Setting the in-plane stress of HgCl (I4/mmm) by variation of biaxial strain in the (100) plane

Using r2SCAN+D3(BJ) in VASP, runs on HgCl (I4/mmm) are made at several values of biaxial strain in the (100) plane until the in-plane stress comes to 0.4 GPa, within 0.1 GPa. No settings other than -2, -1, +1 and +2 % could be computed in this series.

The first run, at -1 %, gave -0.3 GPa. The present result is too low, and because more stretching needs more tensile stress, the appropriate side of the range is clear. The next run, at +1 %, returned 0.4 GPa. The result agrees with the target of 0.4 GPa within the tolerance, so no further runs are needed. The search took two runs.